The target is a mean nearest-neighbour distance of 2.0509 Å for MgZnCd2O4 (Cmc2_1), with an accepted deviation of 0.0010 Å. The required biaxial strain in the (010) plane is found from a series of CHGNet 0.3.0 calculations in the chgnet package. Runs are restricted to the settings -3.6, -2.4, -1.2 and 0 %.

The search is started at 0 %, where 2.0549 Å is found. The next setting is -2.4 %, since the value so far is too high and stretching a crystal usually moves its atoms apart. The run with -2.4 % returns 2.0428 Å. From a linear estimate based on the last two results, the target is expected near -0.8 %. The closest setting that can be used is -1.2 %, where 2.0480 Å is obtained. No setting meets the tolerance. The target of 2.0509 Å lies between the results for the neighbouring settings -1.2 % and 0 %, but neither result is close enough. The closest is -1.2 %, with 2.0480 Å. A straight line between the two results reaches the target at about -0.7 %.